Our task is to find, among 13 crystals of the CsCl type, a crystal with a bulk modulus of 50.61 GPa, within 7.00 GPa. Each candidate is calculated in turn with PBEsol, using VASP.

The following table summarises the volume per atom for all candidates, as obtained in earlier calculations.

```
candidate  volume per atom (Å³)
InSb                       26.0
PtSi                       14.1
TaCu                       14.6
InBr                       29.1
ThBi                       29.3
FeSn                       14.7
CuRh                       12.6
MgTi                       18.4
NbCu                       14.7
TiFe                       12.4
InTe                       27.1
CrMo                       13.3
ScCu                       16.6
```

Within crystals of the CsCl type, earlier results show that a lower bulk modulus is mostly found together with a larger volume per atom, and we let this guide the choice. The first candidate is ScCu, and the calculation gives a bulk modulus of 97.34 GPa. This is too high, so a crystal with a larger volume per atom is chosen next: MgTi, with a volume per atom of 18.4 Å³. It gives 75.60 GPa. As the last result is too high, we pick InSb, whose volume per atom of 26.0 Å³ is larger, and find 54.41 GPa. With this result inside the tolerance, we have found the crystal we were looking for.